## Crystals of three elements: which one has the wanted effective hole mass

This search covers 10 crystals of three elements. The goal is an effective hole mass of 1.96 mₑ, within 0.07 mₑ. Each candidate is calculated in turn with PW91 in GPAW. The table below lists the band gap of each candidate. These values come from earlier calculations.

| candidate | band gap (eV) |
|---|---|
| Zn3CdO4 (Amm2) | 0.4 |
| CsLi3S2 (P-3m1) | 2.7 |
| LiPSe2 (Cc) | 0.8 |
| BaMgS2 (R-3m) | 2.0 |
| AlIn2N3 (I-4m2) | 0.4 |
| Mg6AsP3 (R-3m) | 0.6 |
| Al2AsP (R3m) | 1.4 |
| Mg6As3P (R-3m) | 0.6 |
| GaAlN2 (R3m) | 2.5 |
| HfSiC2 (P3m1) | 0.9 |

Among crystals of three elements, a larger band gap usually goes with a larger effective hole mass. The search uses this to pick the next candidate.

The first candidate is CsLi3S2. Its effective hole mass comes out as 2.70 mₑ.

The value is too high. The next crystal, BaMgS2, has a smaller band gap of 2.0 eV. The result is 0.46 mₑ.

By a straight line through the last two results, the target lies near a band gap of 2.5 eV. The next candidate is GaAlN2, with 2.5 eV. It gives 0.48 mₑ.

The search stops with no crystal found. To fit, a crystal would need a band gap of at least 2.5 eV and at most 2.7 eV. This follows from the results of three runs and from the rule used to pick candidates. No remaining candidate has such a band gap. The nearest value came from CsLi3S2, which has 2.70 mₑ.